**Matching a desired minimum direct gap within a set of crystals of space group Pmm2**

Suppose we need a crystal with a minimum direct gap of 3.6 eV, within 0.1 eV, from a set of 8 crystals of space group Pmm2. Calculations with PBE in VASP are done for one candidate after another. Earlier calculations give the formation energy for every candidate, as listed in the following table.

| candidate | formation energy (eV/atom) |
|---|---|
| KLaSn2O6 | -2.1125 |
| Al2GaInN4 | -0.5409 |
| SrCaZr2O6 | -3.2467 |
| BaZr2SnO6 | -2.8712 |
| Al3In3AsP5 | -0.4035 |
| Ca2TaBiO6 | -2.4080 |
| Al3Ga3P5N | -0.4249 |
| Zr3HfSe8 | -1.0684 |

Earlier results for crystals of space group Pmm2 show that those with a higher formation energy mostly have a smaller minimum direct gap. This guides the choice of the next candidate.

For KLaSn2O6, the first candidate, the result is 1.7 eV. Being below the target, this points to a lower formation energy, so we try BaZr2SnO6 at -2.8712 eV/atom. It yields 3.1 eV. From a linear estimate based on the last two candidates, a formation energy of about -3.1422 eV/atom should meet the target. The nearest remaining crystal is SrCaZr2O6, with -3.2467 eV/atom, and its result is 3.6 eV. This is the crystal we wanted, and the search ended after three runs.